One candidate at a time, PET-OMAD-S calculations in UPET give the longitudinal speed of sound of 11 crystals of the CsCl type until one reaches 5.7 km/s, within 0.1 km/s.

The mean nearest-neighbour distance of every candidate is known from earlier calculations and listed below.

```
candidate  mean nearest-neighbour distance (Å)
InNi                                     2.686
LuRu                                     2.847
WMo                                      2.721
VCr                                      2.490
VW                                       2.643
OsSi                                     2.541
TiRu                                     2.636
GaRh                                     2.587
GaIr                                     2.615
VMo                                      2.630
FeSi                                     2.367
```

Earlier results for crystals of the CsCl type show that a larger mean nearest-neighbour distance mostly goes with a lower longitudinal speed of sound. This guides the choice. A first run on InNi returns a longitudinal speed of sound of 4.3 km/s. Too low. A crystal with a smaller mean nearest-neighbour distance comes next: OsSi, at 2.541 Å. It gives 5.7 km/s. This is the crystal that was looked for.